**Searching crystals of space group R3m that contain sulfur for a target elastic constant C12**

Target: an elastic constant C12 of 23.06 GPa, within 1.00 GPa, among 11 crystals of space group R3m that contain sulfur. Candidates were calculated one by one with PET-OMat-S+D3(BJ) in UPET.

The formation energy of each candidate is already known from earlier calculations:

| candidate | formation energy (eV/atom) |
|---|---|
| MoSeS | -0.84 |
| Cd3HgSe3S | -0.47 |
| MgZn4Se4S | -0.80 |
| Bi2TeSeS | -0.38 |
| K4PbCS | 0.01 |
| Ga4TeSe2S | -0.50 |
| Zn5Te3S2 | -0.51 |
| MoTeS | -0.60 |
| Ga4Se3S | -0.59 |
| Al4TeSe2S | -0.58 |
| BiSbSeS2 | -0.39 |

The choice is guided by earlier results for crystals of space group R3m that contain sulfur: in these, a higher formation energy usually comes with a lower elastic constant C12.

We began with Ga4Se3S, which gives 26.62 GPa. The value is too high, so the next candidate, Zn5Te3S2, has a higher formation energy (-0.51 eV/atom). It yields 37.21 GPa. With Zn5Te3S2 the result drifted away from the target, against expectation from the formation energy. So the formation energy is not all that counts, and we went on. Since the last value is too high, the next candidate is Bi2TeSeS, with a higher formation energy of -0.38 eV/atom. We obtain 23.09 GPa. This is the crystal sought, so the search ends here.